Which biaxial strain in the (001) plane gives WMo3Te5Se3 (Pm) a density of 8.067 g/cm³? We accept any result within 0.020 g/cm³. To find out, we run r2SCAN+D3(BJ) calculations in VASP. Keep in mind that only a few settings are available. They are -3, -1.5, 0, +1.5 and +3 %.

We begin at 0 %. The first run gives 7.814 g/cm³.

The current value is too low. Here the physics helps, since stretching a crystal usually lowers its density. The next setting is therefore -1.5 %. It gives 7.936 g/cm³.

From the last two runs, a linear estimate gives about -3.1 %. The nearest available setting is -3 %. It yields 8.072 g/cm³.

This is within the tolerance. So the search stops here.